The task: find one of 13 crystals that contain indium whose longitudinal speed of sound is 4.59 km/s, within 0.10 km/s. We calculate candidates one by one with PET-OMat-S in UPET 0.3.1.

We already know the mean atomic mass for each candidate:

| candidate | structure | mean atomic mass (u) |
|---|---|---|
| In2S3 | R-3c | 65 |
| InCuAuSb | P3m1 | 124 |
| InSb | wurtzite | 118 |
| In3Ni2Au | Cmmm | 110 |
| ScAl2Ga2InN6 | Cm | 36 |
| Al2InAs3 | P3m1 | 66 |
| Al2GaInSb4 | Cm | 91 |
| InPt5Pb | P4/mmm | 185 |
| In6SbAs5 | P3m1 | 99 |
| YIn2N3 | P-3m1 | 60 |
| In2SbP | R3m | 96 |
| YSc2In2N5 | C2/m | 48 |
| Al3InSbAsP2 | Pmm2 | 57 |

Earlier results for crystals that contain indium show that those with a higher mean atomic mass mostly have a lower longitudinal speed of sound. We use this to guide the choice.

1. We start with In3Ni2Au. The result is 3.89 km/s.
2. Too low. Al2GaInSb4 has a lower mean atomic mass, 91 u. Its result is 4.01 km/s.
3. Below the target. Next comes In2S3, with a lower mean atomic mass of 65 u. It gives 4.58 km/s.

This is the crystal we are looking for, so the search ends.